# Setting the biaxial strain in the (11-20) plane to hit a target volume per atom for Al7Pt3WMo (P312)

The volume per atom of Al7Pt3WMo (P312) should come to 15.4 Å³, within 0.1 Å³. I searched for the biaxial strain in the (11-20) plane that does this, using PET-OMat-S in UPET 0.3.1. We can only run it at -4.5, -3, -1.5 and 0 %.

At −1.5 %, the result was 15.1 Å³.

So far the value is too low. Since stretching a crystal usually gives it more volume, the next setting should be 0 %. It gives 15.3 Å³.

This lies within the tolerance of the target. The search took two runs.